Calculations at the AM05 level in VASP are used here to find at which pressure the mean nearest-neighbour distance of ZrSnPb2O6 (Fm-3m) equals 2.2062 Å, within 0.0020 Å. At present, the calculations can be carried out at 0, 2.5, 5 and 7.5 GPa only.

The first run, at 0 GPa, gives 2.2163 Å. So far the result is too high. It is known that pressure usually brings the atoms closer together. Following this, the search moves to 2.5 GPa and obtains 2.2055 Å. That is close enough to 2.2062 Å, and the search stops after two runs. Between the runs, an interpolation puts exactly 2.2062 Å at about 2.34 GPa.